Which of 16 sheets that contain bismuth has an ionisation energy of 4.71 eV, within 0.09 eV? The ionisation energy is calculated with LDA in GPAW 26.7.0, one candidate at a time. All structures come from an earlier relaxation with PBE+D3(BJ). Below are the candidates with their band gap, taken from earlier calculations.

| candidate | form | band gap (eV) |
|---|---|---|
| BiSbTe3 | parallel, Te over Te | 0.55 |
| Bi2S3 | parallel, S over a deeper S | 0.59 |
| BiSbTeSe2 | parallel, Se over Te | 0.47 |
| BiSb3Te5Se | single layer | 0.60 |
| CaBiS2F | single layer | 0.65 |
| Bi2Sb2Te5Se | single layer | 0.77 |
| BiSb3Te4Se2 | 2 layers | 0.35 |
| BiSbS3 | turned 180°, S over S | 0.67 |
| Bi2Sb4Te9 | 2 layers | 0.43 |
| BiSbSe3 | turned 180°, Se over Se | 0.41 |
| Bi2SbAsTe5Se | single layer | 0.48 |
| BiClO | 2 layers | 2.45 |
| BiBr3 | 2 layers | 2.69 |
| Bi2Sb4Te6Se3 | 2 layers | 0.45 |
| MnBi2Te4 | parallel, Te over Bi | 0.27 |
| Bi2Se3 | 3 layers | 0.35 |

The choice is guided by earlier results. For sheets that contain bismuth, a larger band gap mostly means a higher ionisation energy. We start with Bi2Sb2Te5Se, which gives 5.20 eV. The result is above the target, so we pick a crystal with a smaller band gap. This is MnBi2Te4, with 0.27 eV. It yields 4.76 eV. The result matches the target within the tolerance. The search ends with this crystal after two runs.